**Finding a match for a given mean nearest-neighbour distance in crystals of two elements**

There are 11 crystals of two elements. We need one with a mean nearest-neighbour distance of 3.08 Å within 0.04 Å. Each candidate is run separately with PET-OMAD-S in UPET.

Known mean atomic mass for all candidates:

```
candidate,mean atomic mass (u)
GaIn2 (I4/mmm),99.79
GeSn (Fmmm),95.67
ZrNi (Cmcm),74.96
SiO2 (P6_3/mmc),20.03
Co3Si (P6_3/mmc),51.22
GeSn2 (P-3m1),103.35
SrSi (Cmcm),57.85
WB (Cmcm),97.33
NbN (NiAs type),53.46
Nb2Te3 (C2/m),113.72
Hf3Ti (Cu3Au type),145.83
```

In earlier results for crystals of two elements, mean atomic mass and mean nearest-neighbour distance mostly rise together. A higher mean atomic mass points to a larger mean nearest-neighbour distance. The next candidate is picked on that basis.

The first run is on NbN. It gives 2.19 Å.

Too low, so we look for a higher mean atomic mass. Nb2Te3 has 113.72 u. It gives 2.78 Å.

Linear estimate from the last two results: mean atomic mass near 144.36 u. Closest remaining candidate: Hf3Ti, at 145.83 u. Result: 3.06 Å.

This is the crystal in question, and the search is done.